Among 13 crystals of space group C2/m that contain oxygen, one with a shear modulus of 83 GPa, within 3 GPa, is sought. The shear modulus is obtained with SevenNet-l3i5 in SevenNet 0.13.0, one candidate per run.

For each candidate, the formation energy from earlier calculations is given below.

| candidate | formation energy (eV/atom) |
|---|---|
| ZnSiO3 | -2.056 |
| Sr4NbAsO8 | -2.470 |
| LaInAu2O4 | -1.552 |
| Ge2OF5 | -2.179 |
| Sr4NbBiO8 | -2.436 |
| Sr4NbSbO8 | -2.460 |
| MgZn2SnO4 | -1.450 |
| Al3GaCu4O8 | -1.890 |
| Sr2PtSO6 | -1.600 |
| K8NbGaO8 | -1.505 |
| Ca2ZrTiO6 | -3.169 |
| Rb8NbGaO8 | -1.438 |
| Zn2Al2GaInO8 | -2.095 |

The candidates are crystals of space group C2/m that contain oxygen. For such crystals of space group C2/m that contain oxygen, earlier results link a higher formation energy with a lower shear modulus in most cases. The choice relies on this link. The first candidate is Ge2OF5, with a shear modulus of 31 GPa. Below target. Next is Sr4NbAsO8, chosen for its lower formation energy (-2.470 eV/atom), with the result 48 GPa. Joining the two most recent results by a straight line indicates a formation energy of about -3.069 eV/atom. Among those left, Ca2ZrTiO6 (-3.169 eV/atom) lies nearest and gives 82 GPa. The value falls inside the tolerance. This is the crystal the search was for.